## Progress on adjusting biaxial strain in the (0001) plane to bring the band gap of ScGe2SbTe5 (P3m1) to a target value

The question for ScGe2SbTe5 (P3m1) is at which biaxial strain in the (0001) plane its band gap reaches 0.60 eV, within 0.01 eV. We answer it with HSEsol calculations in VASP. The crystal structures were relaxed beforehand with rev-vdW-DF2, a different method from the one used for these values. The available settings are 0, +1, +2 and +3 %, and any answer must come from this list.

At 0 %, the starting point, the result is 0.65 eV. The first run already used the setting at the end of the range, and its value came out too high. Only settings on one side remain, so the next run used +1 %, which gave 0.63 eV. The last step went the right way but not far enough, so the next run is at +2 %, further on. It gives 0.60 eV. This lies close enough to the target value of 0.60 eV, so no further runs are needed.